The aim is to find the biaxial strain in the (010) plane at which the volume per atom of BaZrS3 (Pnma) reaches 24.1 Å³, to within 0.1 Å³. The volume per atom is calculated with PBE in Quantum ESPRESSO 7.5. Calculations are available only at the following settings: -4.5, -3, -1.5 and 0 %.

The search begins at -1.5 %, which gives 24.8 Å³. Because stretching a crystal usually gives it more volume, a value that is too high points the search towards -3 %, where the result is 24.4 Å³. A straight line through the last two runs reaches the target at about -4.1 %. The nearest available setting is -4.5 %, which gives 24.1 Å³. That is close enough to 24.1 Å³, and no further runs are made. In total three runs were needed.